Task: among 10 crystals with the rock-salt structure, find one with a minimum direct gap of 2.39 eV, within 0.10 eV. Each candidate is calculated in turn with PBEsol in FLEUR MaX-R8.1. Relaxation of the structures was done earlier, with PBE.

Known values of the mean atomic mass for all candidates:

| candidate | mean atomic mass (u) |
|---|---|
| TlBr | 142 |
| NaH | 12 |
| MgO | 20 |
| TlI | 166 |
| SrO | 52 |
| KF | 29 |
| NaCl | 29 |
| NaBr | 51 |
| PbS | 120 |
| AlN | 20 |

Earlier results for crystals with the rock-salt structure help here. In these, the minimum direct gap is mostly smaller when the mean atomic mass is higher.

We begin with AlN and get 5.38 eV. Above the target. The next candidate, PbS, has a higher mean atomic mass of 120 u. It gives 0.39 eV. This is too low, so we need a lower mean atomic mass. SrO has 52 u. Its result is 3.32 eV. Step back over the results. The rule and the values so far bound the mean atomic mass from 52 u to 120 u. No untried candidate fits inside these bounds. Best value reached: 3.32 eV, for SrO. Runs made in total: three runs.